# Searching crystals that contain bismuth for a given effective electron mass

Here's a search through 10 crystals that contain bismuth for an effective electron mass of 0.245 mₑ (tolerance 0.040 mₑ). Each effective electron mass is a PBEsol calculation in the unnamed code, done one candidate at a time. Here is the minimum direct gap for each candidate, taken from earlier calculations:

| candidate | minimum direct gap (eV) |
|---|---|
| ScAlBi2O6 (R3) | 1.8 |
| ZrPbBi2O6 (Pmm2) | 1.1 |
| Sc2TaBiO8 (I-4) | 1.6 |
| Sr2NbBiO6 (Pmm2) | 2.0 |
| Mg2BiSb3O12 (Cmm2) | 0.5 |
| LiBiPCl (Pmn2_1) | 0.7 |
| LiBiO3 (R-3) | 1.5 |
| CuBiO2 (R-3m) | 1.2 |
| Ba3Bi2O6 (I4/mmm) | 0.9 |
| BiVO4 (P4/nbm) | 1.4 |

For crystals that contain bismuth, earlier results suggest that those with a larger minimum direct gap mostly have a larger effective electron mass too. That helps narrow down which candidate to try.

1. The first candidate is Sr2NbBiO6, and its effective electron mass comes out at 1.846 mₑ.
2. Too high. Moving to a smaller minimum direct gap, the next candidate is Mg2BiSb3O12 (0.5 eV), which gives 0.244 mₑ.

This one meets the target of 0.245 mₑ, so the search ends here after two runs.